Searching crystals that contain lithium for a wanted volume per atom

We search 11 crystals that contain lithium for a volume per atom of 23.02 Å³. The tolerance is 0.60 Å³. Candidates are calculated one at a time with PET-OMat-S in UPET.

The candidates and their known mean atomic mass:

<table>
<tr><th>candidate</th><th>mean atomic mass (u)</th></tr>
<tr><td>LiCuH2 (I-42d)</td><td>18.13</td></tr>
<tr><td>Li6SeS2 (I4/mmm)</td><td>20.53</td></tr>
<tr><td>Li4BrCl3 (R-3m)</td><td>26.75</td></tr>
<tr><td>Li2Sb2SeS3 (Pm)</td><td>54.07</td></tr>
<tr><td>Li2IBr (P4/mmm)</td><td>55.17</td></tr>
<tr><td>Li4MnCo3O8 (C2/m)</td><td>24.22</td></tr>
<tr><td>Li2GaInI6 (Fm-3m)</td><td>95.98</td></tr>
<tr><td>LiMgP (half-Heusler)</td><td>20.74</td></tr>
<tr><td>LiZr4CuSb6 (I-42m)</td><td>97.16</td></tr>
<tr><td>Li2TaSbS6 (R3)</td><td>50.89</td></tr>
<tr><td>CsLiZnF4 (P4/mmm)</td><td>40.17</td></tr>
</table>

Earlier results on crystals that contain lithium help here. Where the mean atomic mass is higher, the volume per atom is mostly larger. The next candidate is chosen on this basis.

We start with Li6SeS2. The result is 16.26 Å³.

Too low. The next choice is CsLiZnF4, whose mean atomic mass is higher, at 40.17 u. Its result is 17.34 Å³.

The last result is too low. So the next candidate has a higher mean atomic mass: Li2IBr, at 55.17 u. It gives 24.28 Å³.

The linear estimate from the last two results is a mean atomic mass of about 52.45 u. Among the remaining candidates, Li2TaSbS6 is nearest, with 50.89 u. The result is 19.89 Å³.

Below the target, so we move to a higher mean atomic mass. Li2Sb2SeS3 (54.07 u) yields 22.62 Å³.

That crystal meets the target of 23.02 Å³. The search ends after five runs.